For GaInAsP (R3m), the biaxial strain in the (0001) plane was sought at which the minimum direct gap equalled 0.77 eV to within 0.01 eV. The minimum direct gap was calculated with HSE06@PBE using GPAW 26.7.0. The calculations used structures that had previously been relaxed with PBE. Only the settings -1, -0.5, 0, +0.5 and +1 % were accessible to the calculations.

At 0 %, the initial calculation yielded 0.74 eV. Being too low, the result called for a second run, since one run alone did not indicate the direction. At -0.5 %, the value was 0.79 eV. The search therefore found no suitable setting. Of the two neighbouring settings -0.5 % and 0 %, whose results lay on either side of the target of 0.77 eV, -0.5 % was closer, with 0.79 eV. Linear interpolation gave an estimate of about -0.30 %.